Pressure required for a target volume per atom in V2Se5 (I4/mmm)

This section determines the pressure for which V2Se5 (I4/mmm) has a volume per atom of 32.26 Å³, with a tolerance of 0.40 Å³. The calculations were done with VASP at the PBEsol level. Runs are limited to 0, 1.5, 3 and 6 GPa.

At 6 GPa, the calculated value is 23.05 Å³. So far the value is too low. It is known that pressure lowers the volume per atom. The next setting is therefore 3 GPa, which gives 31.32 Å³.

Direction correct, step insufficient. The next run at 0 GPa gives 33.45 Å³. A straight line through the last two points meets the target at about 1.7 GPa, so the next run is at 1.5 GPa, the nearest available setting. It gives 32.38 Å³. The result is within the tolerance, so no further runs are needed. Total: four runs.

A complete list of the runs, in order of execution, follows.

| pressure (GPa) | volume per atom (Å³) |
|---|---|
| 6 | 23.05 |
| 3 | 31.32 |
| 0 | 33.45 |
| 1.5 | 32.38 |